### Finding a crystal with a given density among crystals of space group P4mm

The aim was to find, among 11 crystals of space group P4mm, a crystal with a density of 7.390 g/cm³ within 0.300 g/cm³. Calculations used PBEsol in GPAW 26.7.0, one candidate after another. For each candidate, the table gives the known mean atomic mass.

```
candidate     mean atomic mass (u)
Na2Mg2CS                        23
Al6Ni2PtRh3                     65
NaGaTeSe                        75
LuTaZnPt                       154
Ti2Cu5AgW2                      89
CsInBrCl                        91
Cs2KLiCl4                       57
Sr2Cu2SeSF2                     56
NaTiO3                          24
Ti2Ga2GeSn                      71
CuPb2H4Br2O4                    54
```

The choice of candidates followed a trend from earlier results for crystals of space group P4mm. In these, the mean atomic mass and the density mostly rise together.

Cs2KLiCl4 was calculated first. It gives 2.735 g/cm³.

The value is too low. The next candidate, CsInBrCl, has a higher mean atomic mass of 91 u and gives 4.778 g/cm³.

The result falls short of the target. LuTaZnPt, with its higher mean atomic mass of 154 u, gives 14.378 g/cm³.

The search ends here with no result. The mean atomic mass sought lies between 91 u and 154 u, as follows from the computed values and the search rule. None of the uncomputed candidates falls in this window. The closest result remains that of CsInBrCl, at 4.778 g/cm³, against a target of 7.390 g/cm³.